The question here is at which pressure the volume per atom of WMoO6 (P4/mmm) reaches 12.868 Å³, within 0.040 Å³. Calculations with PBEsol in GPAW 26.7.0 are used to answer it. Within this work, runs are possible at 0, 5, 10 and 15 GPa and at no other settings.

First, 0 GPa is tried, giving 13.646 Å³.

It is known that pressure lowers the volume per atom. With the present value too high, the next run therefore uses 10 GPa, which yields 13.117 Å³.

From a straight line through the last two points, about 14.7 GPa should reach the target. Running at the nearest setting, 15 GPa, gives 12.889 Å³.

Here the tolerance is met, and the search stops after three runs in total.